## Selecting among crystals that contain caesium by transverse speed of sound

There are 12 crystals that contain caesium to choose from. We look for one with a transverse speed of sound of 1.366 km/s, within 0.030 km/s, calculating one candidate at a time with PET-MAD-S 1.6 in UPET 0.3.1.

The following table gives the known mean atomic mass of each candidate.

| candidate | mean atomic mass (u) |
|---|---|
| Cs2NaLaCl6 (Fm-3m) | 64 |
| Cs2IF (P4/mbm) | 103 |
| Cs3BiAs2F18 (P-3) | 46 |
| CsPbICl2 (Pmmm) | 108 |
| CsRbSCl6 (P4_2/mmc) | 51 |
| Cs2WCl6 (Fm-3m) | 74 |
| Cs2YAgCl6 (P4/mmm) | 68 |
| CsTlCl2 (P-3m1) | 102 |
| Cs3RbF4 (Pm-3m) | 70 |
| CsLaTe2 (R-3m) | 132 |
| CsRbMg2F6 (P4/mmm) | 38 |
| Cs4LiAgBi2 (Amm2) | 133 |

Among crystals that contain caesium, a higher mean atomic mass has in earlier results mostly gone together with a lower transverse speed of sound. The search draws on this tendency.

The first candidate is Cs2IF. Its transverse speed of sound comes out as 1.232 km/s.

Since the value is too low, the next candidate should have a lower mean atomic mass. For CsTlCl2 (102 u), the result is 1.208 km/s.

Against the rule of thumb, CsTlCl2 lies further from the target than before. The mean atomic mass is therefore not the only influence. The search goes on. Since the value is too low, the next candidate should have a lower mean atomic mass. For Cs3RbF4 (70 u), the result is 1.639 km/s.

The value lies above the target. A higher mean atomic mass is called for, and Cs2WCl6, at 74 u, gives 1.369 km/s.

The tolerance is satisfied. The search ends with this crystal.